### Selecting from crystals of two elements by shear modulus

Our task is to find, among 10 crystals of two elements, a crystal with a shear modulus of 46.55 GPa, within 2.00 GPa. Each candidate is calculated in turn with CHGNet 0.3.0, using the chgnet package.

Each candidate's mean nearest-neighbour distance is already available from earlier calculations, and the table below sets these values out.

```
candidate,structure,mean nearest-neighbour distance (Å)
GaAs,NiAs type,2.74
NbN,WC type,2.25
HgS,zinc blende,2.60
YMg,CsCl type,3.29
HfC,rock salt,2.33
WSi2,P6_422,2.56
HfCd2,cubic Laves,2.98
CdAg,WC type,2.98
Mg3Cd,Cu3Au type,3.15
Mg2Ni,antifluorite,2.65
```

Since earlier results for crystals of two elements mostly pair a larger mean nearest-neighbour distance with a lower shear modulus, we can use the mean nearest-neighbour distance to steer the search among these candidates. For the first candidate, HgS, the shear modulus comes to 13.90 GPa. As the last result is too low, we pick HfC, whose mean nearest-neighbour distance of 2.33 Å is smaller, and find 89.52 GPa. If we draw a straight line through the last two results, the target falls at a mean nearest-neighbour distance of roughly 2.48 Å. The closest remaining candidate is WSi2, at 2.56 Å, which yields 23.14 GPa. So the search comes to an end without finding the crystal. If the guiding rule holds, its mean nearest-neighbour distance ought to lie between 2.33 Å and 2.56 Å, and the results gathered so far agree with that, but no candidate we have not yet tried has a mean nearest-neighbour distance in this range. The closest value we obtained was 23.14 GPa, for WSi2.